The minimum direct gap of crystals of space group P3m1 that contain sulfur and the search for a target value

We searched 10 crystals of space group P3m1 that contain sulfur for one with a minimum direct gap of 2.6 eV, within 0.1 eV. Each candidate was calculated in turn with HSEsol in VASP. The structures used here had been relaxed with PBEsol.

The known mean atomic mass of every candidate is listed below.

| candidate | mean atomic mass (u) |
|---|---|
| Zn6Se5S | 68 |
| InBiS2 | 97 |
| MgZn3S4 | 44 |
| ScCuS2 | 43 |
| MgPbSeS | 86 |
| Mg6Se5S | 48 |
| CuInS2 | 61 |
| MgZn3SeS3 | 49 |
| Zn3CdSeS3 | 60 |
| CuAsS2 | 51 |

We guided the choice by a trend seen in earlier results for crystals of space group P3m1 that contain sulfur. Those with a higher mean atomic mass mostly show a smaller minimum direct gap.

The first calculation, for MgPbSeS, gives 2.3 eV.

To raise the result, we chose Zn6Se5S, whose mean atomic mass is lower (68 u). This gives 2.4 eV.

The result falls short of the target. CuInS2, with its lower mean atomic mass of 61 u, gives 1.6 eV.

The result for CuInS2 moved away from the target, against the rule of thumb. The mean atomic mass is not all that counts. To raise the result, we chose ScCuS2, whose mean atomic mass is lower (43 u). This gives 2.6 eV.

The result lies within the tolerance. This crystal is the one sought for a target of 2.6 eV, found after four runs.